We seek the biaxial strain in the (100) plane at which MgTi2O5 (Cmcm) attains a strain normal to the plane of -0.9 % to within 0.2 %, determining it through rigid-ion Morse calculations in LAMMPS. In practice this question can only be addressed at -2, -1, +1 and +2 %, since these are the only settings at which runs are possible.

The first run, at -1 %, gives 0.8 %.

The result so far was too high, and since a crystal that is stretched in a plane usually gets thinner across it, the next run used +2 %, which gave -1.5 %.

A straight line through the last two runs reaches the target at about +1.2 %, and the nearest available setting, +1 %, gives -0.8 %.

This lies within the tolerance, and the search ended there.